**Finding the biaxial strain in the (001) plane that gives NiPdGe2 (Pmn2_1) a chosen mean nearest-neighbour distance**

At which biaxial strain in the (001) plane does the mean nearest-neighbour distance of NiPdGe2 (Pmn2_1) reach 2.3851 Å, within 0.0006 Å? We answer this with LDA calculations in SIESTA. The calculations cover only the settings -4.5, -3, -1.5 and 0 %.

We begin at 0 % and obtain 2.3907 Å.

So far the value is too high. Given that stretching a crystal usually moves its atoms apart, the search turns to -3 %, where the calculation yields 2.3808 Å.

A straight line through the two latest runs meets the target near -1.7 %. The closest setting on offer is -1.5 %. It returns 2.3851 Å.

Here the result reaches the target of 2.3851 Å within the tolerance, and the search ends.